# Biaxial strain in the (110) plane and the volume per atom of Zn3Ni2Cu (P4/mmm)

This section determines the biaxial strain in the (110) plane at which the volume per atom of Zn3Ni2Cu (P4/mmm) reaches 12.553 Å³, within 0.020 Å³. The question is answered by calculations with PET-OMat-S in UPET. Only the settings -2, -1, 0, +1 and +2 % are accessible to calculation.

An initial calculation at 0 % yields 12.335 Å³. The result so far is too low. The relation that stretching a crystal usually gives it more volume determines the side on which the search continues, and the calculation at +1 % yields 12.454 Å³. A straight line fitted to the last two values meets the target at approximately +1.8 %. The run at +2 %, the setting closest to this estimate, returns 12.557 Å³. The result is therefore close enough to the target of 12.553 Å³, and the search ends after three runs.